At which share of Sb replaced by As does the lattice parameter a of AlB3Sb4 (P-43m) reach 5.21 Å, within 0.02 Å? PBEsol calculations in GPAW 26.7.0 answer this. The answer is limited to the computed settings, which are 0, 25, 50, 75 and 100 %.

A first calculation at 75 % yields 5.14 Å. This is too low, and one run does not show which way to go, so a second run is made at 100 %. It gives 5.03 Å.

The last two results, joined by a straight line, point to about 59 %. At 50 %, the nearest setting, the result is 5.25 Å. Settings 50 % and 75 % are adjacent and their results enclose the target of 5.21 Å. Neither lies within the tolerance, so the search ends without a match. The nearest result is 5.25 Å, from 50 %. Interpolating linearly gives about 59 %.